# Which biaxial strain in the (100) plane gives Ni3IrSi4 (Pm) the strain normal to the plane we want

For Ni3IrSi4 (Pm), I look for the biaxial strain in the (100) plane at which the strain normal to the plane comes to 0.9 %, within 0.2 %, using PBE in VASP. Keep in mind that the setup allows -2, -1, +1 and +2 % and nothing else.

At −2 %, the first run comes out at 2.1 %. So far the value comes out too high. I choose +1 % next because a crystal that is stretched in a plane usually gets thinner across it, and it gives −1.0 %. A straight line through the last two results points to about −0.8 %. I run −1 %, the closest setting available, and it gives 1.0 %. This meets the target 0.9 % within the tolerance, so no further runs are needed.